Al4CuRu (P4/nmm): solving for the biaxial strain in the (001) plane at a given density

For Al4CuRu (P4/nmm), which biaxial strain in the (001) plane brings the density to 4.60 g/cm³, within 0.01 g/cm³? Each trial is a PET-OMat-S calculation in UPET. The available settings are -2, -1, 0, +1 and +2 %. There are no runs at any other setting.

At 0 %, the result is 4.57 g/cm³.

Current value: too low. The physics says that stretching a crystal usually lowers its density, so the next setting is -1 %, and it yields 4.60 g/cm³. That is close enough to 4.60 g/cm³, within the tolerance, so the search ends after two runs.